A target electronic permittivity for GaN (wurtzite): search over the biaxial strain in the (10-10) plane

For GaN (wurtzite), an electronic permittivity of 5.73 is wanted, within 0.02. The biaxial strain in the (10-10) plane that gives it is found from PBEsol calculations in Quantum ESPRESSO 7.5. No settings other than -2, -1, 0, +1 and +2 % can be used for the runs.

The starting point is +2 %. There, 6.07 is found. Too high a value was returned by the first run. That run had been made at an extreme setting. For this reason the remaining candidates all lie on one side, and 0 % is taken next. The result is 5.86. From a linear estimate, the target is expected near −1.2 %. So −1 % is used, as the closest setting. The result is 5.78. By a linear estimate, about −1.6 % is needed. This is rounded to −2 %. There, 5.72 is obtained. The target of 5.73 is therefore reached within the tolerance. The search stops here.